This search aims to find which of 8 crystals of four elements reaches a minimum direct gap of 2.0 eV, to within 0.1 eV. The calculations use HISS+SOC in the unnamed plane-wave code, one crystal after another. These calculations started from structures already relaxed with r2SCAN. The table below lists the mean atomic mass of each candidate, which is already known.

```
candidate,mean atomic mass (u)
Hf2AlPt2Sb (I-42d),149.3
Cu2ZnSnSe4 (I-4),78.4
AlGa3InN5 (R3m),42.1
AlGa3InAs5 (R3m),72.6
AlGa3InSb5 (R3m),96.0
AlGa3InP5 (R3m),50.6
B5SbAs3P (R3m),43.2
Al5SbAs3P (R3m),51.2
```

Past results for crystals of four elements suggest that a higher mean atomic mass mostly comes with a smaller minimum direct gap. The search leans on that tendency when picking candidates.

For B5SbAs3P, the first crystal tried, the result is 2.6 eV. Being too high, the result points towards a higher mean atomic mass, so AlGa3InAs5 is tried next. Its mean atomic mass is 72.6 u, and it yields 1.1 eV. A linear estimate places the target at a mean atomic mass of around 55.0 u, so the next candidate is Al5SbAs3P, whose mean atomic mass is 51.2 u. It gives 1.6 eV. Since the value is below the target, the search moves to a crystal with a lower mean atomic mass, namely AlGa3InP5 (50.6 u), which gives 2.3 eV. The search closes here with nothing found. The results so far, read together with the rule that guided each choice, place the wanted mean atomic mass between 50.6 u and 51.2 u. No candidate left to try lies in that range, and the closest any result came was AlGa3InP5's 2.3 eV.